Question: which of these 14 crystals that contain gold reaches a Debye temperature of 310 K, within 7 K? I answer it by calculating candidates one by one with PET-OMat-S in UPET.

I start from the volumes per atom found in earlier calculations, listed here for each candidate.

| candidate | volume per atom (Å³) |
|---|---|
| YMgAuSn (F-43m) | 22.9 |
| MnCuAuPt (Pmm2) | 15.0 |
| Ni3Cu2AuSn2 (Pm) | 14.4 |
| NiAuSn (I4/mmm) | 17.9 |
| NiAu4 (Im-3m) | 19.5 |
| ScAuSn (half-Heusler) | 23.0 |
| InCuAu2Sn4 (P2/m) | 24.3 |
| CdNi2Au2Ge (P-6m2) | 15.5 |
| In4CuAuSn4 (C2) | 25.1 |
| NiAuSn8 (C222) | 25.0 |
| In4AuPd (P4/mmm) | 23.6 |
| Au2GeTe3 (Imm2) | 31.4 |
| Ni3Au (Pmmm) | 12.6 |
| GaAuO2 (R-3m) | 12.5 |

Among crystals that contain gold, a larger volume per atom has mostly gone with a lower Debye temperature in earlier results, and this guides my choice.

The first candidate is NiAuSn. Its Debye temperature is 197 K. Since that falls short, I pick GaAuO2, with the smaller volume per atom of 12.5 Å³. Its result is 340 K. Linear estimate: a volume per atom of about 13.6 Å³. Among the remaining crystals Ni3Cu2AuSn2 is closest, with 14.4 Å³, and I find 245 K. A straight line through the last two results puts the target at a volume per atom of about 13.1 Å³. Of the crystals left, Ni3Au comes nearest (12.6 Å³), and it gives 307 K. That matches the target of 310 K within the tolerance, so I stop here.